Selection among crystals that contain niobium by volume per atom

The question is which of 12 crystals that contain niobium has a volume per atom of 14.1 Å³, within 0.7 Å³. The volume per atom is calculated for one candidate at a time with PBE in VASP. The table below gives the known mean atomic mass of every candidate.

| candidate | structure | mean atomic mass (u) |
|---|---|---|
| Ta2NbN3 | P-62m | 82.80 |
| Nb2MoTe6 | R-3 | 116.37 |
| Nb2SiO | P6/mmm | 57.47 |
| LaNbF2 | P4/nmm | 67.45 |
| NbBiF | Pmmm | 106.96 |
| NbSe2I | P-6m2 | 94.44 |
| MgNb2O4 | spinel | 39.16 |
| BaNb3 | Cu3Au type | 104.01 |
| NbAl4N3 | Im-3m | 30.36 |
| Nb3C5 | Cmcm | 42.35 |
| TiNbTe3 | cubic perovskite | 104.71 |
| Nb3C5 | F-43m | 42.35 |

Within crystals that contain niobium, those with a higher mean atomic mass have in earlier results mostly shown a larger volume per atom. The next candidate is chosen with this in mind. BaNb3 is calculated first and gives 22.4 Å³. Since the value is too high, the search moves to a lower mean atomic mass and takes LaNbF2 (67.45 u), which yields 17.4 Å³. The result exceeds the target. The next candidate is therefore Nb2SiO, whose mean atomic mass is lower at 57.47 u. Its result is 15.9 Å³. The value lies above the target. Choosing a lower mean atomic mass, the next candidate is Nb3C5 (Cmcm) at 42.35 u, giving 13.8 Å³. This crystal is therefore the one sought, and the search ends.